Goal: find the biaxial strain in the (0001) plane at which the density of HfS2 (CdI2 type) reaches 6.14 g/cm³, within 0.02 g/cm³. Calculations with PBE+D3(BJ) in GPAW are used to answer this. Of all possible settings, only -2, -1, 0, +1 and +2 % can be used in a run.

Run 1, at 0 %, comes out at 6.23 g/cm³.

Result too high at this point. It is known that stretching a crystal usually lowers its density. Following that, +2 % was tried and gave 6.04 g/cm³.

From the last two runs, a linear estimate gives roughly +0.9 %. The closest setting that can be run is +1 %, and it yields 6.13 g/cm³.

Close enough to 6.14 g/cm³. Done after three runs.